# Finding the biaxial strain in the (001) plane at which GaCuSe2 (I-42d) reaches a target volume per atom

Problem: for GaCuSe2 (I-42d), which biaxial strain in the (001) plane brings the volume per atom to 21.900 Å³ within 0.009 Å³? Each trial is a MACE-MPA-0+D3(BJ) calculation in MACE. The available settings are limited to 0, +0.5, +1 and +1.5 %.

Start at 0 %: the result is 21.766 Å³. With the value too low and given that stretching a crystal usually gives it more volume, the search moves to +0.5 %. Result: 21.832 Å³.

A linear estimate gives about +1.02 %. The nearest setting that can be run is +1 %. It gives 21.895 Å³. This matches 21.900 Å³ within the tolerance, which ends the search.

The runs are listed below in the order in which they were made.

| strain (%) | volume per atom (Å³) |
|---|---|
| 0 | 21.766 |
| 0.5 | 21.832 |
| 1 | 21.895 |